**Volume per atom of NbWO4 (I-4m2) as a function of biaxial strain in the (001) plane**

For NbWO4 (I-4m2), the aim is a volume per atom of 11.59 Å³ within 0.02 Å³, reached by varying the biaxial strain in the (001) plane. The runs use r2SCAN in VASP. Calculations are available only at the settings 0, +0.8, +1.6 and +2.4 %.

A first calculation at 0 % yields 11.28 Å³.
The value obtained so far is too low. Since stretching a crystal usually gives it more volume, the next run uses +0.8 %, which gives 11.44 Å³.
Following a straight line through the two latest results leads to about +1.55 %. The nearest setting, +1.6 %, produces 11.60 Å³.
The target of 11.59 Å³ is thereby met within the tolerance, and the search ends after three runs.